Screening crystals of space group P31m that contain carbon for a chosen value of bulk modulus

This entry records a search among 11 crystals of space group P31m that contain carbon for a bulk modulus of 227 GPa, within 6 GPa. I run MACE-MPA-0 in MACE for one candidate at a time.

From earlier calculations I already have the formation energy for every candidate, listed below.

```
candidate    formation energy (eV/atom)
Li4CS6O                          -0.471
Si3Ge2PbC6                        0.318
Nb5SiC6                          -0.213
GeSn6C5                           0.704
Ta5SiC6                          -0.244
GePb6C5                           1.261
Zr2HfSi3C6                        0.008
Si5SnC6                          -0.063
Hf3W2MoC3N3                      -0.552
Hf3WMo2C3N3                      -0.564
TiW3Si2C6                         0.170
```

For crystals of space group P31m that contain carbon, earlier results suggest that the bulk modulus is mostly lower when the formation energy is higher. I pick the next candidate with this in mind. For Si3Ge2PbC6, the first candidate, I get 171 GPa. That is too low, so I take a crystal with a lower formation energy: Nb5SiC6, with -0.213 eV/atom. It gives 228 GPa. So this is the one, found after two runs.